The task is to pick out, from 13 films with (11-20) faces, a crystal whose ionisation energy is 6.719 eV within 0.200 eV. Each candidate is calculated in turn with HISS, using the unnamed plane-wave code. These values were computed on structures that had already been relaxed with HSE06. For reference, these are the band gaps of the candidates, known from earlier calculations:

```
candidate          crystal structure    film  band gap (eV)
In4AsP3(11-20)                  P3m1  10.5 Å            2.1
SrMg2As2(11-20)                P-3m1  13.2 Å            2.2
In2O3(11-20)                    R-3c  11.0 Å            2.9
RbGaSbH(11-20)                  P3m1   6.5 Å            1.8
CoAs2O6(11-20)                 P-31m   7.2 Å            4.6
MgTiO3(11-20)                    R3c   7.6 Å            5.6
ZnSe(11-20)                      R3m   6.0 Å            3.5
Pb5Te3Se2(11-20)                R-3m   8.9 Å            1.6
Zn2Cd2SeS3(11-20)                R3m   4.0 Å            3.7
ZrZnN2(11-20)                   P3m1   4.9 Å            3.2
Y2ZnNiO6(11-20)                  R-3  10.9 Å            2.6
ZnAlPS(11-20)                    R3m  13.4 Å            2.9
Al2Ga3SbP4(11-20)                R3m   7.9 Å            1.7
```

For films with (11-20) faces, earlier results suggest that the band gap and the ionisation energy mostly rise together: a larger band gap tends to mean a higher ionisation energy. I chose the candidates with this in mind. The first candidate was SrMg2As2(11-20), with an ionisation energy of 4.825 eV. Since the result is below the target, I moved to a larger band gap and took Zn2Cd2SeS3(11-20) (3.7 eV), which gave 6.948 eV. A linear estimate from the last two results points to a band gap of about 3.5 eV. I took ZnSe(11-20), the nearest of those left with 3.5 eV, and got 6.731 eV. That matches the target of 6.719 eV within the tolerance, so this is the crystal I was looking for. It took three runs to find it.